The search ran over 13 crystals that contain nitrogen, looking for a minimum direct gap of 3.716 eV within 0.100 eV. Candidates were calculated one after another with vdW-DF-cx in SIESTA 5.4.2. The mean atomic mass of every candidate was already known and was listed as follows.

<table>
<tr><th>candidate</th><th>structure</th><th>mean atomic mass (u)</th></tr>
<tr><td>NbAlBr2N2</td><td>Pm</td><td>51.28</td></tr>
<tr><td>AlGa2N3</td><td>P3m1</td><td>34.74</td></tr>
<tr><td>AlGa3B2N6</td><td>Amm2</td><td>28.48</td></tr>
<tr><td>Rb2Hf2Au2PN3</td><td>Fmm2</td><td>99.49</td></tr>
<tr><td>CaHfN2</td><td>P4/nmm</td><td>61.65</td></tr>
<tr><td>Ti3SnN4Cl4</td><td>Cmm2</td><td>38.34</td></tr>
<tr><td>ZnSiN2</td><td>Pna2_1</td><td>30.37</td></tr>
<tr><td>BaHfN2</td><td>P4/nmm</td><td>85.96</td></tr>
<tr><td>MgSiN2</td><td>I-42d</td><td>20.10</td></tr>
<tr><td>ScGaN2</td><td>R-3m</td><td>35.67</td></tr>
<tr><td>ScInN2</td><td>R3m</td><td>46.95</td></tr>
<tr><td>GaInN2</td><td>P3m1</td><td>53.14</td></tr>
<tr><td>Sc2AlN3</td><td>I-4m2</td><td>26.49</td></tr>
</table>

For crystals that contain nitrogen, earlier results suggested that when the mean atomic mass was higher, the minimum direct gap was mostly smaller. That steered the choice.

The first candidate was ScGaN2, and its minimum direct gap came out as 2.776 eV.

To bring the value up, the next pick had a lower mean atomic mass. It was MgSiN2, whose mean atomic mass was 20.10 u, and the result was 3.646 eV.

That matched 3.716 eV, which made this the crystal we had been after.